The question here is which biaxial strain in the (0001) plane gives Mg (hcp) a volume per atom of 23.318 Å³, within 0.060 Å³. It is answered by a series of EAM calculations in LAMMPS 22 Jul 2025. Calculations are available only at the settings -2, -1, 0, +1 and +2 %.

At 0 %, the first calculation yields 22.781 Å³. At this stage the value was too low. It is known that stretching a crystal usually gives it more volume. The search therefore turned to +2 %, and the result was 23.449 Å³.

The target is bracketed by the runs at 0 % and +2 %. A calculation at +1 %, in between, gives 23.125 Å³. Although the target of 23.318 Å³ lies between the results for +1 % and +2 %, which are adjacent settings, neither result is within the tolerance. Of the two, +2 % comes closest, giving 23.449 Å³. Interpolating linearly between them, the target would be reached at about +1.6 %.